Calculations with r2SCAN, performed in the unnamed code, are used to locate the biaxial strain in its plane at which Sb2Te3 (single layer) has a band gap of 0.929 eV, within 0.020 eV. Within this study, a crystal can be computed at -2, -1, 0, +1 and +2 % only.

The first run, at -1 %, gives 0.987 eV.

Because the value is above the target and its trend is not yet known, the next run is placed at 0 %. It gives 0.896 eV.

The search ended without a match. The target of 0.929 eV falls between the results for the adjacent settings -1 % and 0 %, but both miss it by more than the tolerance allows. The nearest result came from 0 %, with 0.896 eV. Interpolating linearly between the two suggests the target would be reached at about -0.4 %.